The maximum zone-centre phonon frequency without LO shift should be 945.3 cm⁻¹, within 30.0 cm⁻¹. Candidates: 8 crystals of space group Pc, calculated in turn with PET-OMAD-S in UPET 0.3.1.

The table lists the mean atomic mass, known beforehand, for each candidate.

```
candidate,mean atomic mass (u)
HfTiS4,59.1
ZnSe2C2,49.5
La2ZnPd2Sn,112.5
ZrHfO4,55.6
CdSe2C2,58.9
HgSe2C2,76.5
TaNbSb2,129.3
HfWO4,71.1
```

In earlier results for crystals of space group Pc, mean atomic mass and maximum zone-centre phonon frequency without LO shift mostly move in opposite directions: a higher mean atomic mass goes with a lower maximum zone-centre phonon frequency without LO shift. The next candidate is chosen on that basis. ZrHfO4 is calculated first and gives 707.4 cm⁻¹. Too low, so a crystal with a lower mean atomic mass is next: ZnSe2C2 (mean atomic mass 49.5 u). It gives 963.3 cm⁻¹. This crystal is the one that was looked for, and the search ends.